**Searching crystals of four elements for a target maximum zone-centre phonon frequency without LO shift**

Here the task is to find, among 10 crystals of four elements, a crystal with a maximum zone-centre phonon frequency without LO shift of 186.7 cm⁻¹, within 20.0 cm⁻¹. The maximum zone-centre phonon frequency without LO shift is calculated in UPET with PET-OMAD-S, candidate by candidate.

The following table gives the known mean atomic mass of every candidate.

```
candidate	structure	mean atomic mass (u)
Y4Pd4SiBi	P4/m	101.84
Ga2B2SbN3	Amm2	40.61
AlTlHgTe4	I-4	134.62
Ta2W3C2N3	P3m1	97.95
Al2Ga2PN3	Pmm2	33.30
AlGa2In3P6	C222	58.06
Cs2Ag2Br3Cl3	Fmm2	82.76
Pb4Te2SeS	Cm	149.38
Ge2SnSe2S	P3m1	75.66
Al2Ga4As3P3	P3m1	54.21
```

Since earlier results for crystals of four elements mostly pair a higher mean atomic mass with a lower maximum zone-centre phonon frequency without LO shift, the candidates are chosen accordingly.

1. The search starts with Ge2SnSe2S, which gives 224.6 cm⁻¹.
2. The value exceeds the target, so the search moves to a higher mean atomic mass, taking Cs2Ag2Br3Cl3 (82.76 u). Its result is 289.6 cm⁻¹.
3. With Cs2Ag2Br3Cl3, the value moved away from the target instead of toward it. Evidently the mean atomic mass is not the only factor, and the search goes on. Since the value is too high, Ta2W3C2N3 is chosen next for its higher mean atomic mass of 97.95 u. It yields 707.5 cm⁻¹.
4. The rule of thumb fails for Ta2W3C2N3, whose result lies further from the target. Other things besides the mean atomic mass matter, and the search continues. To bring the value down, a crystal with a higher mean atomic mass is needed. AlTlHgTe4, with 134.62 u, gives 313.3 cm⁻¹.
5. The last two results, joined by a straight line, point to a mean atomic mass of about 146.40 u. The next candidate is Pb4Te2SeS, whose mean atomic mass of 149.38 u comes closest, and it gives 177.9 cm⁻¹.

The value matches 186.7 cm⁻¹ within the tolerance, so this is the crystal sought.